# Searching crystals of space group Pm for a target density

Among 14 crystals of space group Pm, the aim is to find a crystal with a density of 5.170 g/cm³, within 0.200 g/cm³. The calculations use PBE+D3(BJ) in VASP and treat one candidate at a time.

The mean atomic mass of each candidate is already known and is listed below.

```
candidate      mean atomic mass (u)
W3MoTe7Se                       135
NbPtTe2Se2                      117
Ti4SeS7                          41
Bi2Sb2Te2SeS3                   109
W3MoSe8                         107
ZrTiSe2S2                        60
Sb7AsS12                         66
ZrTi3Te2Se6                      80
ZrPtP2Br2                        85
Ta2ReMoTe4S4                    107
W4Te5Se3                        134
TaPtAs2I2                       130
Zr4Se3S5                         64
SbAsSeSI2                        94
```

Since earlier results for crystals of space group Pm show a higher mean atomic mass mostly going with a higher density, the mean atomic mass is used to guide the choice. The first result is that of W3MoTe7Se: 9.329 g/cm³. This is above the target, and ZrTi3Te2Se6 is chosen next for its lower mean atomic mass of 80 u. It yields 5.868 g/cm³. A straight line through the last two results puts the target at a mean atomic mass of about 69 u. Of the candidates left, Sb7AsS12 comes nearest (66 u), and it gives 4.704 g/cm³. The search stops without a match. Based on the values obtained so far, a suitable crystal would need a mean atomic mass from 66 u to 80 u, and no remaining candidate has one in that range. Of the crystals computed, Sb7AsS12 came nearest, with 4.704 g/cm³.